## Screening elemental crystals for a target elastic constant C11

To find a crystal among 9 elemental crystals whose elastic constant C11 equals 140 GPa within 5 GPa, we calculated the elastic constant C11 candidate by candidate using PBEsol in VASP.

The candidates and their volume per atom, taken from earlier calculations, are summarised in the following table.

```
candidate,structure,volume per atom (Å³)
Cu,bcc,11.4
Re,hcp,14.6
Tl,bcc,28.6
Te,P3_121,32.0
Bi,Pm-3m,33.4
S,P3_121,24.9
Ca,P6_3/mmc,40.7
Sr,hcp,52.3
Hg,I4/mmm,24.1
```

Among elemental crystals, earlier results indicate that a larger volume per atom is mostly accompanied by a lower elastic constant C11. This relation was used to select the next candidate.

For the first candidate, Cu, we obtain an elastic constant C11 of 158 GPa. The value exceeds the target, and we therefore selected Re, whose volume per atom of 14.6 Å³ is larger. Its calculation gives 660 GPa. Unexpectedly in light of the rule of thumb, Re brings the value further from the target, implying that more than the volume per atom is involved. We then continued the search. As the value lies above the target, the search continued with Ca, which has a larger volume per atom of 40.7 Å³ and gives 31 GPa. A straight line through the last two results puts the target at a volume per atom of about 36.2 Å³. Of those left, Bi comes nearest (33.4 Å³), and it gives 138 GPa. With agreement within the tolerance, this crystal is the one sought, found after four runs.